Tuning the mean nearest-neighbour distance of BaMo3Te3 (P6_3/m) by adjusting the thickness of a film with (0001) faces

The question is simple: for which thickness of a film with (0001) faces does the mean nearest-neighbour distance of BaMo3Te3 (P6_3/m) come to 2.801 Å, within a margin of 0.002 Å? Calculations with PET-MAD-S 1.6 in UPET 0.3.1 supply the answer. Only certain settings are open to the calculations here, namely 4.6, 6.8, 9.1 and 11.4 Å.

We begin at 11.4 Å, which yields 2.823 Å. The search began at an extreme setting, and the result came out too high. That leaves settings on one side only. Trying 6.8 Å next gives 2.801 Å. That lies within the tolerance, and no further runs are needed.